### Electron affinity of films with (10-10) faces: search for a target value

Target: an electron affinity of 3.01 eV, within 0.06 eV. Candidates: 8 films with (10-10) faces. Method: PBE0@PBE in GPAW 26.7.0, one candidate per run. The crystal structures had been relaxed with r2SCAN before these calculations.

Values of band gap for each candidate, from earlier calculations, are listed below.

| candidate | crystal structure | film | band gap (eV) |
|---|---|---|---|
| CsCdBr3(10-10) | P6_3/mmc | 6.6 Å | 5.1 |
| AlN(10-10) | P6_3/mmc | 11.4 Å | 3.8 |
| CsCaBr3(10-10) | P6_3/mmc | 6.7 Å | 6.6 |
| SiC(10-10) | P6_3mc | 8.0 Å, H-capped | 4.4 |
| CdTe(10-10) | wurtzite | 4.0 Å | 3.2 |
| ZrSiC2(10-10) | P6_3mc | 8.5 Å | 1.4 |
| Mg4PBr5(10-10) | P-62m | 20.4 Å | 3.8 |
| Mg3Zn2CdTe6(10-10) | P31m | 20.1 Å | 3.1 |

Earlier results show that electron affinities of films with (10-10) faces mostly fall as their band gaps rise. The choice of candidates follows this.

CsCaBr3(10-10) is calculated first and gives 0.73 eV.

Since the value is below the target, Mg3Zn2CdTe6(10-10) is chosen next for its smaller band gap of 3.1 eV. It yields 3.19 eV.

A linear estimate from the last two results gives a band gap of roughly 3.4 eV. The closest remaining candidate is CdTe(10-10) (3.2 eV), with a result of 3.04 eV.

With this result the target of 3.01 eV is met. This is the crystal sought.